Sought is the crystal among 9 crystals of space group P4/mmm with a Young's modulus of 222 GPa, within 5 GPa. The Young's modulus is calculated one candidate at a time with SevenNet-l3i5 in SevenNet 0.13.0. The formation energy of each candidate is known from earlier calculations and is listed below.

```
candidate   formation energy (eV/atom)
Al5Co2Cu3                        -0.39
Cr2FeRuN                         -0.15
TiTaMo6                          -0.14
RbLaSn2O6                        -2.09
Sc2V2CuIr                        -0.17
KRu2BiO6                         -1.03
Ba3TaRu2O9                       -2.17
BaCaHf2O6                        -3.31
NbGaPb2O6                        -1.79
```

Among crystals of space group P4/mmm, a higher formation energy has mostly been found together with a lower Young's modulus in earlier calculations, and the search is guided accordingly.

1. The search starts with Cr2FeRuN, for which 96 GPa is obtained.
2. This is too low, so a crystal with a lower formation energy is taken next: BaCaHf2O6, with -3.31 eV/atom. It gives 224 GPa.

The crystal sought is thus identified after two runs.